## Search over thickness of a film with (010) faces for the target density of states near the Fermi level of VWSi4 (Cmmm)

Runs with PBE+rVV10L in VASP determine at which thickness of a film with (010) faces the density of states near the Fermi level of VWSi4 (Cmmm) equals 0.59 states/eV per atom, within 0.02 states/eV per atom. A relaxation with PBEsol precedes these calculations and supplies the crystal structures. The search is limited to the settings 3.9, 7.8, 11.7 and 15.6 Å.

The search begins at 3.9 Å, with a result of 1.19 states/eV per atom. Because the first run already sits at an extreme setting and its value is too high, the search can only move in one direction. The next run takes 11.7 Å and yields 0.59 states/eV per atom. This lies within the tolerance of the target, so the search ends here.